# Adjusting pressure to reach a chosen lattice parameter a in Ta3VO10 (Pm)

The task was to determine at which pressure Ta3VO10 (Pm) has a lattice parameter a of 6.43 Å to within 0.02 Å. I answered it with PET-OMAD-S runs in UPET. The available settings are limited to 0, 3, 6 and 9 GPa, and I have no runs at any other value.

At 0 GPa, the first result was 6.65 Å. So far the result is too high. It is known that pressure usually shortens the lattice parameters. On that basis I continued with 3 GPa, which gave 6.56 Å.

The linear estimate from the two latest runs is 7.3 GPa. Taking the nearest setting, 6 GPa, I obtained 6.44 Å. At 6 GPa I obtained 6.44 Å, which meets the target. In total I needed three runs.